The Fermi velocity of Ge2PbC (P3m1) as a function of pressure: locating the target

We want the pressure at which the Fermi velocity of Ge2PbC (P3m1) comes to 6.71 ×10⁵ m/s, give or take 0.02 ×10⁵ m/s, and we are finding it with rev-vdW-DF2 in VASP 6.6.1. We can carry out the calculations at 0, 0.5, 1, 1.5 and 2 GPa, and at no other settings.

At 1 GPa, the starting point, the result is 6.64 ×10⁵ m/s. That is too low, and one run doesn't tell us which way to go, so we tried 0 GPa next. It gives 6.47 ×10⁵ m/s.

The linear estimate from the two most recent runs is about 1.41 GPa, so we went to the nearest available setting, 1.5 GPa. That gives 6.72 ×10⁵ m/s. This is close enough to the target of 6.71 ×10⁵ m/s, and we stop after three runs.

For reference, the full set of runs follows in the order they were carried out.

```
pressure (GPa)  mean Fermi velocity (×10⁵ m/s)
1                                         6.64
0                                         6.47
1.5                                       6.72
```